The aim is to find the pressure at which the mean nearest-neighbour distance of Mg4Zn3O7 (R-3m) reaches 2.104 Å, within 0.002 Å, using MACE-MPA-0 calculations in MACE. Runs are possible only at the following settings: 0, 2, 4 and 8 GPa.

The first run, at 0 GPa, gives 2.136 Å. The value so far is too high. Because pressure usually brings the atoms closer together, the next run uses 2 GPa, which gives 2.127 Å. From the last two runs, a straight line puts the target at about 7.1 GPa. Closest to that is 8 GPa, with a result of 2.104 Å. With this result inside the tolerance, no further runs are needed.